Sought: the pressure at which Ti3TaSi4 (Pmmm) has a lattice parameter b of 4.3746 Å, within 0.0040 Å. Calculated with PET-MAD-S 1.6 in UPET 0.3.1. The settings open to calculation are 0, 1.5, 3 and 4.5 GPa, and no others.

The first run, at 0 GPa, gives 4.4013 Å.

So far the result is too high, and because pressure usually shortens the lattice parameters, the search moves to 3 GPa: 4.3455 Å.

The last two runs, joined by a straight line, put the target at about 1.4 GPa. The run at 1.5 GPa, nearest available, gives 4.3730 Å.

This meets the target within the tolerance. The search ends after three runs.

Each run described above appears in the following table, in chronological order.

```
pressure (GPa)	b (Å)
0	4.4013
3	4.3455
1.5	4.3730
```